The minimum direct gap of HgTe (P3_221) should come to 1.175 eV, within 0.010 eV. The question is which biaxial strain in the (11-20) plane achieves this, and r2SCAN calculations in the unnamed code settle it. The calculations could be run only at -2, -1, 0, +1 and +2 %.

At −1 %, the first calculation yields 1.066 eV.

The result lies below the target. A second run, at −2 %, is needed to find the direction. It yields 0.985 eV.

Drawing a straight line through the last two results points to about +0.3 %. The closest setting we can use is 0 %. It gives 1.123 eV.

By a linear estimate, the target lies near +0.8 %. The next run uses the closest setting, +1 %. It returns 1.180 eV.

This meets the target closely enough, and the search ends.